Finding a crystal with a given surface energy among films with (11-20) faces that contain copper

The search covers 12 films with (11-20) faces that contain copper. The goal is a surface energy within 0.1 J/m² of 1.2 J/m², computed with EAM in LAMMPS for one candidate after another.

Earlier calculations give the mean nearest-neighbour distance of each candidate:

```
candidate        crystal structure   film  mean nearest-neighbour distance (Å)
AlNiCu2(11-20)                P3m1  5.3 Å                                2.506
Al7Cu(11-20)                  R-3m  4.3 Å                                2.713
CoNiCu(11-20)                 P3m1  6.2 Å                                2.471
TiAlCu(11-20)                 P3m1  6.9 Å                                2.657
TaCo2Cu(11-20)                P3m1  4.0 Å                                2.481
CoCuAg(11-20)                 P3m1  4.0 Å                                2.506
Cu4Ag3Pt(11-20)                R3m  6.8 Å                                2.583
CoCu(11-20)                WC type  5.0 Å                                2.463
NiCu(11-20)                   R-3m  6.3 Å                                2.484
FeCu(11-20)                   R-3m  6.2 Å                                2.498
AlCuAg(11-20)                 P3m1  5.6 Å                                2.590
AlCoCu(11-20)                 P3m1  5.3 Å                                2.502
```

Among films with (11-20) faces that contain copper, a larger mean nearest-neighbour distance has mostly gone with a lower surface energy in earlier results, and the search uses this.

1. The first calculation, for TaCo2Cu(11-20), gives a surface energy of 2.0 J/m².
2. To bring the value down, the next choice has a larger mean nearest-neighbour distance: TiAlCu(11-20), with 2.657 Å, giving 1.4 J/m².
3. The value is too high. Moving to a larger mean nearest-neighbour distance, we take Al7Cu(11-20), whose mean nearest-neighbour distance is 2.713 Å, and obtain 1.2 J/m².

This crystal is the match, and the search concludes.